To find the strain along [110] under uniaxial stress at which LiLaBi2 (P4/nmm) has a uniaxial stress of -0.622 GPa within 0.100 GPa, runs at several settings are calculated with PET-OMat-S in UPET. Calculations are available only at -1.5, -0.75, +0.75 and +1.5 %.

At -1.5 %, the first calculation gives -1.280 GPa. The value found up to this point is too low. More stretching needs more tensile stress, so the search moves to +0.75 %, where the result is 0.492 GPa. A straight line through the last two runs reaches the target at about -0.66 %. The nearest available setting is -0.75 %, which gives -0.680 GPa. This meets the target of -0.622 GPa within the tolerance, which ends the search.